Search among crystals of space group R3m by volume per atom

Using VASP 6.6.1 and rev-vdW-DF2, the volume per atom of 13 crystals of space group R3m is calculated one candidate at a time until a value of 28.7 Å³ within 0.6 Å³ is found. For every candidate, the mean atomic mass is available in advance, as listed here.

| candidate | mean atomic mass (u) |
|---|---|
| Si3GeSnC3 | 38.95 |
| LaAgNCl | 74.06 |
| GaAuIN | 101.90 |
| GaGe2BiTe5 | 118.00 |
| GeSnPbC | 102.64 |
| Al4GeC2 | 29.23 |
| Cd4SnTe4S | 111.08 |
| BaSnPCl | 80.62 |
| VGe2Bi | 101.30 |
| GaAgO2 | 52.40 |
| ZnNiPBr | 58.74 |
| GaBSbAs | 69.30 |
| InS | 73.44 |

Earlier results for crystals of space group R3m show that those with a higher mean atomic mass mostly have a larger volume per atom. For crystals of space group R3m, this is used to guide the choice. The first candidate is ZnNiPBr, with a calculated volume per atom of 17.0 Å³. A higher mean atomic mass is sought because the last value is too low. The candidate GaGe2BiTe5 (118.00 u) is taken and gives 29.5 Å³. A straight line through the last two results puts the target at a mean atomic mass of about 114.21 u. Of the remaining candidates, Cd4SnTe4S comes nearest (111.08 u) and gives 27.2 Å³. The search is closed without a match. A mean atomic mass between 111.08 u and 118.00 u is called for by the results and the search rule, but none of the untried candidates lies in that interval. The nearest value was found for GaGe2BiTe5 (29.5 Å³).